This example shows how to search 11 crystals of space group P-43m for a Young's modulus of 584.11 GPa, to within 7.00 GPa, by calculating the Young's modulus of one candidate at a time with LDA in CP2K. Before we begin, it helps to look at the mean nearest-neighbour distance of each candidate, known from earlier calculations.

| candidate | mean nearest-neighbour distance (Å) |
|---|---|
| B4Sb3As | 2.15 |
| Si3Ge5 | 2.38 |
| Si3Ge4Sn | 2.41 |
| Al4SbAs3 | 2.48 |
| Ga4AsP3 | 2.36 |
| Si5Sn3 | 2.44 |
| In4SbAs3 | 2.65 |
| TiAl3N4 | 1.90 |
| In4Sb3P | 2.66 |
| Hg3PbSe4 | 2.68 |
| SnC7 | 1.69 |

In earlier results for crystals of space group P-43m, the mean nearest-neighbour distance and the Young's modulus mostly move in opposite directions, with a larger mean nearest-neighbour distance going with a lower Young's modulus. This tells us which candidate to pick.

We begin with Hg3PbSe4, which gives a Young's modulus of 13.28 GPa.

Too low. Following the rule of thumb, we move to a smaller mean nearest-neighbour distance and try SnC7 (1.69 Å), which gives 587.30 GPa.

This is close enough, so this crystal is our answer after two runs.